The target was an exciton binding energy of 1.075 eV, within 0.200 eV. The candidates were 8 elemental crystals. I calculated one at a time, with HSE06+BSE in VASP. The structures were relaxed with HSE06+D3 before these calculations. From earlier calculations, the candidates have the following energies of the first bright exciton.

| candidate | structure | first bright exciton (eV) |
|---|---|---|
| N | Immm | 7.64 |
| Kr | bcc | 6.61 |
| Kr | hcp | 6.64 |
| S | R-3 | 3.07 |
| Ne | fcc | 10.68 |
| He | fcc | 15.33 |
| S | P3_221 | 3.00 |
| Ar | fcc | 7.66 |

I chose by energy of the first bright exciton. In earlier results for elemental crystals, crystals with a higher energy of the first bright exciton mostly have a larger exciton binding energy.

I started with Kr (hcp), which gave 2.010 eV.

The result was above the target. So I went to a lower energy of the first bright exciton and chose S (R-3) (3.07 eV). That gave 1.063 eV.

This one fits, so I stopped here.